For Co3Ag3Sn2 (Pmm2), the biaxial strain in the (100) plane giving an in-plane stress of -2.09 GPa, to within 0.20 GPa, was sought through a series of calculations with PET-OMat-S in UPET. At no setting other than -2, -1, +1 and +2 % was a run possible.

The search began at -1 %, where the calculation gave -0.89 GPa. It was known that more stretching needs more tensile stress. As the value was too high, -2 % was chosen next, and it gave -2.04 GPa. The target of -2.09 GPa was thereby met within the tolerance, and the search ended after two runs.